### Crystals of space group P3m1 screened for a target band gap

This search covers 10 crystals of space group P3m1. The goal is a band gap of 1.62 eV, within 0.10 eV. Candidates are calculated one at a time with r2SCAN+SOC in VASP. The crystal structures were relaxed beforehand with PBEsol.

The following table gives the known mean atomic mass of every candidate.

```
candidate  mean atomic mass (u)
SiGe5                        65
ScAl2N3                      23
GdLuO3                       76
ScAlN2                       25
ScGaN2                       36
Al2InN3                      35
GeSn                         96
ScInN2                       47
Al2GaN3                      28
PtTeSe                      134
```

The choice is guided by earlier results for crystals of space group P3m1. In those, the mean atomic mass and the band gap mostly move in opposite directions. A higher mean atomic mass therefore points to a smaller band gap. We begin with GeSn, which gives 0.00 eV. The last result is too low. We therefore try SiGe5, whose mean atomic mass of 65 u is lower. This gives 0.55 eV. We are below the target. Next is Al2InN3, with a lower mean atomic mass of 35 u. Its result is 1.61 eV. This is the crystal we were looking for. The search stops here.